Finding a crystal with a wanted bulk modulus among crystals of three elements

This search covers 10 crystals of three elements. The aim is a bulk modulus of 49 GPa, with a tolerance of 3 GPa, and the bulk modulus is computed with r2SCAN+D4 in VASP 6.6.1 for one candidate at a time.

For each candidate, the volume per atom is known from previous calculations, as listed below.

```
candidate     structure  volume per atom (Å³)
CsKSe      half-Heusler                 44.36
K4SeS              R-3m                 35.48
KCdSb            P4/nmm                 31.67
Ga2AsN            P-4m2                 16.31
CsKS       half-Heusler                 39.93
InB3Sb4           P-43m                 21.93
K2IBr            P4/mmm                 34.95
Mg4Te3Se           P3m1                 31.40
CdH2O2            P-3m1                  9.79
CsCdSb           P4/nmm                 36.51
```

Among crystals of three elements, a larger volume per atom has mostly gone together with a lower bulk modulus in earlier results. That trend helps decide which candidate to try next.

1. A first run for CsKSe yields 15 GPa.
2. This falls short of the target. A candidate with a smaller volume per atom is needed, and K2IBr, with a volume per atom of 34.95 Å³, gives 17 GPa.
3. Since the value is too low, we picked InB3Sb4, which has a smaller volume per atom of 21.93 Å³. The result is 81 GPa.
4. The last two results define a straight line that reaches the target at a volume per atom of about 28.44 Å³. Among those left, Mg4Te3Se is closest (31.40 Å³), and its result is 41 GPa.

After four runs, we stop here without a suitable crystal. To meet the target of 49 GPa, the volume per atom should lie between 21.93 Å³ and 31.40 Å³, as both our results and the search rule indicate. No remaining candidate has volume per atom in that interval. The closest we came was Mg4Te3Se, with 41 GPa.